## Searching among crystals with the zinc-blende structure for a given mean nearest-neighbour distance

Which of 11 crystals with the zinc-blende structure reaches a mean nearest-neighbour distance of 1.90 Å, within 0.02 Å, is settled by calculation. With revPBE in GPAW, the candidates are treated one at a time.

What we know in advance is the mean atomic mass of each candidate, shown in the table below.

```
candidate  mean atomic mass (u)
InP                        72.9
GePb                      139.9
YTe                       108.3
GaBi                      139.4
InSb                      118.3
NbP                        61.9
CdS                        72.2
TaGe                      126.8
SiC                        20.0
GaP                        50.3
BSb                        66.3
```

Within crystals with the zinc-blende structure, earlier results show a higher mean atomic mass mostly paired with a larger mean nearest-neighbour distance, and this is what guides the choice here. We begin with InSb and obtain 2.89 Å. Too high. Following the rule of thumb, we choose GaP, whose mean atomic mass of 50.3 u is lower, and find 2.41 Å. To bring the value down, we move to a lower mean atomic mass and take SiC, at 20.0 u. The calculation gives 1.91 Å. The result meets the target of 1.90 Å within the tolerance, and this crystal is the one sought.